We want a crystal among 15 crystals of three elements whose shear modulus is 40.50 GPa to within 2.00 GPa. Each candidate is calculated separately with PET-OMat-S in UPET 0.3.1. Each candidate's mean nearest-neighbour distance is already available from earlier calculations, as shown here.

\begin{tabular}{lr}
\hline
candidate & mean nearest-neighbour distance (Å) \\
\hline
RuBC (P6\_3mc) & 1.82 \\
TiNbSi2 (Pmm2) & 2.61 \\
CdSnTe3 (R3m) & 3.01 \\
Ga8Sb7P (P3m1) & 2.59 \\
IrRuSi4 (R-3m) & 2.46 \\
Co4Ni5Cu3 (Pmm2) & 2.48 \\
ZrWO4 (Pc) & 2.11 \\
TaVGe2 (R-3m) & 2.55 \\
Zr2PC (P-3m1) & 2.44 \\
Al2TeS (P4/mmm) & 2.79 \\
ScTaFe4 (P6\_3mc) & 2.55 \\
HfNiPb (half-Heusler) & 2.69 \\
In3Sb2P (I-4m2) & 2.75 \\
MnNi2Sb (Pm-3m) & 2.56 \\
SrEu3O4 (Pm-3m) & 2.56 \\
\hline
\end{tabular}

The choice follows a trend from earlier results for crystals of three elements: where the mean nearest-neighbour distance is larger, the shear modulus is mostly lower. The search starts with IrRuSi4, which yields 46.93 GPa. The value is too high. Moving to a larger mean nearest-neighbour distance, we take TaVGe2, whose mean nearest-neighbour distance is 2.55 Å, and obtain 41.71 GPa. That matches the target of 40.50 GPa, and the search among the crystals stops here.